For W3MoS8 (Imm2), the question was at which biaxial strain in the (001) plane its density would equal 7.503 g/cm³, to within 0.020 g/cm³. Runs with GFN1-xTB in tblite 0.8.0 were made to answer it. The calculations were restricted to the settings -1.6, -0.8, 0, +0.8 and +1.6 %, and no other values were accessible.

The first value obtained, at +1.6 %, was 7.093 g/cm³. Because stretching a crystal usually lowers its density, and the value obtained so far was too low, the appropriate next setting was +0.8 %. It gave 7.191 g/cm³. A straight line through the last two runs reached the target at about -1.75 %. The nearest available setting was -1.6 %, which gave 7.494 g/cm³. This was within the tolerance, and the search ended there.